## On the biaxial strain in the (0001) plane at which Ga3InSe3S (P3m1) attains a set minimum direct gap

Target: a minimum direct gap of 1.779 eV for Ga3InSe3S (P3m1), within 0.030 eV, reached by adjusting the biaxial strain in the (0001) plane. Each run is an HSE06@PBE calculation in GPAW. A separate PBE+D3(BJ) relaxation preceded these calculations. Calculations are possible at -2.4, -1.6, -0.8 and 0 % and at no other setting.

A first run at 0 % gives 1.404 eV. The result from the first run, made at one end of the settings, is too low. The search is thus confined to one side, and -0.8 % follows. The value obtained is 1.600 eV.

A straight line through the last two runs reaches the target at about -1.53 %. The nearest available setting, -1.6 %, gives 1.798 eV. The target is reached within the tolerance, and the search is stopped.